The question here is at which biaxial strain in the (001) plane the volume per atom of AgI (P4/nmm) reaches 31.95 Å³, within 0.02 Å³. We answer it with PBE+D3 calculations in CP2K 2026.2. The available settings for this search are -1.5, 0, +1.5 and +3 %, so the answer has to be taken from these alone.

Starting at 0 %, we obtain 31.74 Å³. Because stretching a crystal usually gives it more volume, a result that is too low tells us which side of the range to try next. We therefore choose +3 % and obtain 31.96 Å³.

This is within the tolerance, and the search ends with two runs in total. If the runs are interpolated, 31.95 Å³ itself corresponds to roughly +2.86 %.